### Selection from crystals that contain tin for a given elastic constant C44

Goal: among 12 crystals that contain tin, one with an elastic constant C44 of 36 GPa, within 2 GPa. Candidates run one by one with PBE+D3(BJ) in CP2K. The table gives the mean nearest-neighbour distance of each candidate, taken from earlier calculations.

| candidate | mean nearest-neighbour distance (Å) |
|---|---|
| Sn3N4 (P6_3/m) | 2.0453 |
| ZnSnN2 (R3m) | 2.0562 |
| LiMgSn (half-Heusler) | 2.7603 |
| SnSe2 (Fd-3m) | 2.7443 |
| GeSn4C3 (P-43m) | 2.2996 |
| RbSnIBr2 (P4/mmm) | 3.1743 |
| ZnSnO3 (R32) | 2.0477 |
| MgSnO3 (R-3) | 2.0603 |
| SrSnO3 (cubic perovskite) | 2.2267 |
| SnS2 (Fd-3m) | 2.6017 |
| SnO2 (rutile) | 2.0871 |
| AuSn (NiAs type) | 2.8394 |

In earlier results for crystals that contain tin, the elastic constant C44 is mostly lower when the mean nearest-neighbour distance is larger. This is used to pick candidates.

Beginning with GeSn4C3, the result is 74 GPa. This is too high, so a crystal with a larger mean nearest-neighbour distance is taken next: AuSn, whose mean nearest-neighbour distance is 2.8394 Å. It gives 30 GPa. By a straight line through the last two points, the target lies near 2.7658 Å in mean nearest-neighbour distance. LiMgSn (2.7603 Å) is nearest and gives 26 GPa. The result for LiMgSn goes the wrong way. Mean nearest-neighbour distance does not decide everything. Search goes on. Since the result is too low, the next candidate has a smaller mean nearest-neighbour distance. We choose SnS2 (2.6017 Å) and obtain 36 GPa. It is within tolerance, so this is the crystal sought.